### Locating a crystal with a set band gap among crystals of four elements

The band gap of 12 crystals of four elements is calculated one candidate at a time, with HSE06@PBE in GPAW 26.7.0, until one reaches 1.06 eV within 0.05 eV. Geometries come from a prior relaxation with rev-vdW-DF2.

Each candidate is listed with its known mean atomic mass:

```
candidate    structure  mean atomic mass (u)
GaB2PN2             Cm                  25.1
GaAsP2Se6         P2_1                  68.0
Ge8Te2Se3S3         Pm                  73.1
MgCdGe2O4         P4mm                  43.2
GeBi3SbS7         P3m1                  87.1
W2Mo2TeSe7          Pm                 103.3
Ge2SbS2I3         Cmcm                  89.0
SnPbTeSe        Pmn2_1                 133.1
SnPbTeSe           R3m                 133.1
SiSnSe2F2       Pmn2_1                  57.1
CdBi2Sb2Te7       P3m1                 138.9
Ge2BiSbTe5        P3m1                 123.8
```

The choice is guided by earlier results for crystals of four elements: a higher mean atomic mass usually comes with a smaller band gap.

1. Starting with GaB2PN2 gives a band gap of 1.90 eV.
2. This is too high, so the next candidate has a higher mean atomic mass: Ge2SbS2I3, with 89.0 u. It gives 1.36 eV.
3. Following a linear estimate, the target should lie at a mean atomic mass of about 124.5 u. No remaining crystal is closer to this than Ge2BiSbTe5, at 123.8 u. Its result is 0.66 eV.
4. The last two results, joined by a straight line, suggest a mean atomic mass of about 103.9 u. The nearest candidate still available is W2Mo2TeSe7 at 103.3 u. It gives 1.31 eV.

The search found no match. By the results and the search rule, the wanted crystal should have a mean atomic mass from 103.3 u to 123.8 u, and no untried candidate lies in that range. The closest result was 1.31 eV, for W2Mo2TeSe7.